# Finding a target volume per atom among crystals of space group R3m that contain sulfur

My aim was to find a crystal among 12 crystals of space group R3m that contain sulfur with a volume per atom of 21.382 Å³, allowing a deviation of 0.400 Å³. Each candidate was calculated separately with r2SCAN in VASP.

For every candidate the mean atomic mass was known beforehand, as shown in the table.

```
candidate,mean atomic mass (u)
BeCd3SeS3,65
ZnS,49
InCdSbS,95
Zn4CdS5,53
VCu3SeS3,52
Zn6PbS7,59
Zn3Be2TeS4,47
CdHgS2,94
Ga4CdSb4S,91
ZnAlAsS,50
HfSeS,97
HgPbTeS,142
```

My choice was guided by a trend in earlier results for crystals of space group R3m that contain sulfur: those with a higher mean atomic mass mostly also have a larger volume per atom.

The first candidate I calculated was VCu3SeS3, and its volume per atom came out as 19.979 Å³.

To bring the result up, I went to Zn6PbS7, which has a higher mean atomic mass (59 u). Its result was 21.199 Å³.

That meets the target of 21.382 Å³ within the tolerance, so this is the crystal I wanted, found after two runs.